The share of Si replaced by Ge required for Si5SnN8 (Pm) to have a lattice parameter c of 8.1061 Å, within a tolerance of 0.0100 Å, is found through a series of PBEsol calculations in the unnamed code. Calculations are available only at the settings 0, 40, 60, 80 and 100 %.

At 0 %, the initial run gives 7.8636 Å. The value from the first run, made at the end of the available range, is too low. The search accordingly moves to the settings that remain on one side, beginning with 60 %, which gives 8.0702 Å. Because the previous step fell short, the setting is advanced to 80 %. The result is 8.1012 Å. This is within the tolerance, and the search ends after three runs.